Searching over the shear strain between [100] and [001] for a target mean nearest-neighbour distance in SiGe2Pb (P-4m2)

We look for the shear strain between [100] and [001] that brings the mean nearest-neighbour distance of SiGe2Pb (P-4m2) to 2.513 Å, with a tolerance of 0.001 Å, using PBEsol calculations in SIESTA 5.4.2. The runs are restricted to 0, +1.5, +3 and +4.5 %, and no other settings can be used.

Starting at 0 %, we obtain 2.526 Å.

At the extreme setting the value is too high. With no setting further out to try, the search has to continue on the opposite side, and +1.5 % is the next candidate. Its result is 2.522 Å.

From a straight line through the two most recent points, the target lies near +4.9 %. At +4.5 %, the nearest available setting, the result is 2.513 Å.

As this falls within the tolerance, we stop the search, having made three runs in total.